Among 12 crystals of space group Pm, I looked for one with a transverse speed of sound of 3.498 km/s within 0.100 km/s, calculating the transverse speed of sound with PET-OMat-S+D3(BJ) in UPET for one candidate at a time.

The table below gives the known mean atomic mass of every candidate.

```
candidate	mean atomic mass (u)
In4SbAsP2	89.7
Al4SbAsP2	45.8
GaSb3Te5Se	115.2
Sr2Al3InS8	44.8
Nb3Al3N8	33.7
TaNbAs2O10	41.7
Zn3HgSeS3	71.5
ScAl4Ga2InP8	40.9
Si5GeN8	23.2
Sc6AlInN8	32.7
Ga4SbAsP2	67.2
Zn2TeSe	84.3
```

Among crystals of space group Pm, a higher mean atomic mass has in earlier calculations mostly gone together with a lower transverse speed of sound, and I relied on this to choose the next candidate. I began with In4SbAsP2 and found a transverse speed of sound of 2.188 km/s. This is too low, so I turned to a crystal with a lower mean atomic mass: Ga4SbAsP2, whose mean atomic mass is 67.2 u. It gave 2.814 km/s. Drawing a straight line through the two most recent points, I expect the target at a mean atomic mass of roughly 42.6 u. I therefore calculated TaNbAs2O10, whose mean atomic mass of 41.7 u is the closest left, and obtained 3.431 km/s. With this result inside the tolerance, I identified this crystal as the one sought.